For NaLiIn4Ag2S8 (C2), the volume per atom is to be brought to 25.29 Å³, within 0.06 Å³, by varying the biaxial strain in the (001) plane. Calculations with PBEsol in the unnamed code supply the values. Runs can be performed at 0, +1.5, +3 and +4.5 % and at no other settings.

The search begins at 0 %, which gives 24.14 Å³. The current result is too low, and stretching a crystal usually gives it more volume. This points to +1.5 % as the next setting. The run there gives 24.49 Å³. The last two runs, joined by a straight line, meet the target near +4.9 %. Of the available settings, +4.5 % is closest. It gives 25.26 Å³. At +4.5 %, with 25.26 Å³, the target of 25.29 Å³ is met after three runs.